# Search among crystals with the zinc-blende structure for a target lattice thermal conductivity at 300 K

Which of 13 crystals with the zinc-blende structure has a lattice thermal conductivity at 300 K of 115 W/(m K), within 4 W/(m K)? The lattice thermal conductivity at 300 K is calculated with PET-OMat-S in UPET, one candidate at a time. The table below lists the Debye temperature for each candidate, taken from earlier calculations.

| candidate | elastic Debye temperature (K) |
|---|---|
| CdTe | 153.36 |
| InSb | 175.08 |
| AlP | 545.70 |
| BP | 1020.91 |
| BeSe | 451.97 |
| InAs | 237.54 |
| InBi | 116.11 |
| HgTe | 154.07 |
| CdS | 225.42 |
| ZnSe | 270.45 |
| AlSb | 279.12 |
| CdSe | 184.51 |
| SiGe | 439.07 |

Earlier results for crystals with the zinc-blende structure show that those with a higher Debye temperature mostly have a higher lattice thermal conductivity at 300 K. This guides the choice of candidates.

The first candidate is CdTe, whose lattice thermal conductivity at 300 K comes out as 6 W/(m K).

The result falls short of the target, so the search turns to a higher Debye temperature. With SiGe, whose Debye temperature is 439.07 K, the value is 115 W/(m K).

This lies within the tolerance of the target, and the crystal is the one looked for. The search ends after two runs.